# A wanted longitudinal speed of sound among crystals of the NiAs type

Which of 10 crystals of the NiAs type has a longitudinal speed of sound of 10.97 km/s, within 0.30 km/s? Candidates are calculated one by one with PBE in GPAW. Earlier calculations give the mean nearest-neighbour distance of each candidate:

```
candidate  mean nearest-neighbour distance (Å)
AlN                                       2.06
TaAs                                      2.64
SiC                                       2.04
SiGe                                      2.64
GeSn                                      2.92
FeSe                                      2.53
YN                                        2.47
TiAs                                      2.61
NbP                                       2.54
GeTe                                      3.02
```

The choice rests on earlier results for crystals of the NiAs type. There, the longitudinal speed of sound is mostly lower where the mean nearest-neighbour distance is larger.

SiGe comes first, with a longitudinal speed of sound of 4.88 km/s. To bring the value up, the next candidate has a smaller mean nearest-neighbour distance: AlN (2.06 Å). It returns 11.01 km/s. The search ends here, after two runs. This crystal is the one sought.